We look for the thickness of a film with (0001) faces at which VSi2 (P6_222) has a work function of 3.847 eV. A difference of 0.006 eV is allowed. The runs use RPBE in SIESTA. The atomic positions and cells had been relaxed with PBEsol before these runs. Only a fixed set of settings can be used. These are 4.2, 6.3, 8.5 and 10.6 Å.

The first setting is 6.3 Å. It gives 3.873 eV. This is too high. One run does not show which way to go, so we try 8.5 Å. It gives 3.864 eV. The step helped, but too little. A run further on, at 10.6 Å, gives 3.848 eV. The result lies within the tolerance of the target value. We stop.